**Finding a given width of the top valence band within crystals that contain indium**

Among 10 crystals that contain indium, one with a width of the top valence band of 0.71 eV, within 0.03 eV, is sought. Each candidate gets a separate PBEsol calculation in the unnamed plane-wave code. The candidates and their known mean atomic masses:

| candidate | structure | mean atomic mass (u) |
|---|---|---|
| Cs2NaInH6 | Fm-3m | 41 |
| CdIn2Te4 | I-4 | 122 |
| In2S3 | corundum | 65 |
| InHO2 | Pmn2_1 | 37 |
| In2O3 | P-3m1 | 56 |
| InP | Pm-3n | 73 |
| AgInTe2 | chalcopyrite | 119 |
| Zn3In2O6 | R3m | 47 |
| Rb2InAgCl6 | Fm-3m | 61 |
| In2O3 | corundum | 56 |

Among crystals that contain indium, earlier results link a higher mean atomic mass to a larger width of the top valence band in most cases. The search uses this. For CdIn2Te4, the first candidate, the width of the top valence band comes out as 1.03 eV. The value exceeds the target, which points to a lower mean atomic mass. InP, with 73 u, gives 1.35 eV. The result for InP moved away from the target, against the rule of thumb, so the mean atomic mass is not all that counts. The search goes on. Since the result lies above the target, InHO2 comes next, with a lower mean atomic mass of 37 u. Its value is 0.41 eV. Linear estimate: a mean atomic mass of about 48 u. Nearest remaining candidate: Zn3In2O6, at 47 u, giving 0.59 eV. This is too low, so the next candidate has a higher mean atomic mass: In2O3 (P-3m1), at 56 u. It gives 0.70 eV. This crystal fits the target, and no further candidates are needed.